**Control of the density of states near the Fermi level of In2Ru (P4/mmm) by share of In replaced by Pb**

The target is a density of states near the Fermi level of 1.009 states/eV per atom ± 0.030 states/eV per atom for In2Ru (P4/mmm). The required share of In replaced by Pb is found from optB86b-vdW runs in VASP 6.6.1. The underlying crystal structures were obtained by relaxation with r2SCAN. The accessible settings are restricted to 0, 25, 50, 75 and 100 %.

A first calculation at 75 % yields 0.851 states/eV per atom. Since the result is too low and a single run fixes no direction, 25 % is tried next and gives 0.595 states/eV per atom. Reversing direction to 100 % yields 1.013 states/eV per atom. This is within tolerance of the target, and no further runs are needed.

All runs described above are listed below in the order performed.

| share replaced (%) | DOS within 0.4 eV of the Fermi level (states/eV per atom) |
|---|---|
| 75 | 0.851 |
| 25 | 0.595 |
| 100 | 1.013 |